Selecting among crystals that contain tantalum by their formation energies

Among 10 crystals that contain tantalum, I look for a formation energy of -1.195 eV/atom within 0.100 eV/atom. Each candidate is calculated in turn with HSE06 in the unnamed code.

Below, the candidates are listed with their mean atomic mass, which is already known.

| candidate | mean atomic mass (u) |
|---|---|
| TaNbAg2O6 (R3) | 58.56 |
| TaNbN2 (Amm2) | 75.47 |
| TaNi2Si2 (I4/mmm) | 70.90 |
| TaWMo2Si4Ge4 (Imm2) | 79.96 |
| TaPt (P4/nmm) | 188.01 |
| TaMo3CN3 (P3m1) | 65.35 |
| Ta2O5 (Cmmm) | 63.13 |
| Ti3TaCN3 (P-6m2) | 47.32 |
| TaNi (P4/nmm) | 119.82 |
| Ba3Ti2TaO9 (P-3m1) | 55.51 |

For crystals that contain tantalum, earlier results indicate that the formation energy is mostly higher where the mean atomic mass is higher. This guides my choice.

I start with TaNi, whose formation energy comes out as -0.256 eV/atom. The result exceeds the target. I therefore choose TaWMo2Si4Ge4, whose mean atomic mass is lower at 79.96 u, and obtain -0.263 eV/atom. With the result above the target, I move to Ti3TaCN3, whose mean atomic mass of 47.32 u is lower. The calculation gives -1.309 eV/atom. Drawing a straight line through the two most recent results, I place the target at a mean atomic mass of about 50.88 u. Among those left, Ba3Ti2TaO9 (55.51 u) lies nearest and gives -3.165 eV/atom. Contrary to the rule of thumb, Ba3Ti2TaO9 lies further from the target, which shows that the mean atomic mass alone does not decide the outcome. Since the value is too low, the next candidate should have a higher mean atomic mass. I take TaNbN2 (75.47 u), which yields -1.240 eV/atom. The value agrees with -1.195 eV/atom within the tolerance, so this crystal is the answer to the search.